Looking through crystals that contain oxygen for a suitable electronic permittivity

The task is to find which of 11 crystals that contain oxygen comes to an electronic permittivity of 4.148, allowing 0.100. The candidates are calculated with r2SCAN in the unnamed code, one at a time.

For each candidate, the minimum direct gap has been calculated before, and the values are given in the table below.

| candidate | minimum direct gap (eV) |
|---|---|
| NaNbO3 (R-3) | 4.581 |
| HfSiO4 (I4_1/amd) | 6.369 |
| La3NbO7 (Pnma) | 3.465 |
| NbAsO4 (P-1) | 2.610 |
| ZrTiO4 (I-4m2) | 2.926 |
| Li3PO4 (Pmn2_1) | 6.944 |
| NbBiO4 (P2/c) | 2.549 |
| LiTa2AgO6 (R3) | 2.806 |
| MgZrTiO5 (Cmc2_1) | 3.815 |
| SrO2 (Cmcm) | 3.352 |
| Mg2SiGeO6 (R3) | 5.780 |

Among crystals that contain oxygen, the electronic permittivity has mostly been found to decrease as the minimum direct gap becomes larger in earlier results, so this helped decide which candidate to try next.

Starting with La3NbO7, the electronic permittivity comes out as 4.578. Since the result is above the target, a crystal with a larger minimum direct gap is chosen next. This is MgZrTiO5, whose minimum direct gap is 3.815 eV, and it gives 4.155. The result is within the tolerance, which means this crystal is the answer, found after two runs.